It is asked which of 11 crystals of four elements has a maximum zone-centre phonon frequency without LO shift of 531.24 cm⁻¹, within 30.00 cm⁻¹. The maximum zone-centre phonon frequency without LO shift is calculated with PET-MAD-S 1.6 in UPET for one candidate at a time. The bulk modulus of each candidate is known from earlier calculations and is listed in the table below.

\begin{tabular}{lr}
\hline
candidate & bulk modulus (GPa) \\
\hline
K6NbVSe8 (R3) & 17.6 \\
Mg3Zn3Te5Se (P3m1) & 40.7 \\
MgScS2I (I-4m2) & 52.2 \\
HfGaN2F (P-6m2) & 186.8 \\
NaLaTeSe (R3m) & 31.7 \\
Cd2HgTe2Se (P3m1) & 40.8 \\
HgSnTeSe (P4/mmm) & 50.6 \\
Al2GaAs2N (P3m1) & 89.9 \\
NbWAsC (Pmma) & 184.1 \\
TiMoCN (P3m1) & 267.1 \\
Al2Ga2InN5 (Imm2) & 184.1 \\
\hline
\end{tabular}

In earlier results for crystals of four elements, the maximum zone-centre phonon frequency without LO shift mostly rises with the bulk modulus, a higher bulk modulus going with a higher maximum zone-centre phonon frequency without LO shift. This trend guides the selection.

For the first candidate, Al2Ga2InN5, the calculation gives 766.78 cm⁻¹. A crystal with a lower bulk modulus is needed because the last value is too high. The choice falls on Al2GaAs2N (bulk modulus 89.9 GPa), which gives 588.11 cm⁻¹. A straight line through the last two results places the target at a bulk modulus of about 59.9 GPa. Of the candidates left, MgScS2I comes nearest, with 52.2 GPa, and it gives 359.87 cm⁻¹. The search closes without a crystal being identified. From the values computed so far and from the guiding rule, a bulk modulus between 52.2 GPa and 89.9 GPa is indicated for the sought crystal. No candidate that remains untried lies within this range. The nearest value, 588.11 cm⁻¹, was found for Al2GaAs2N.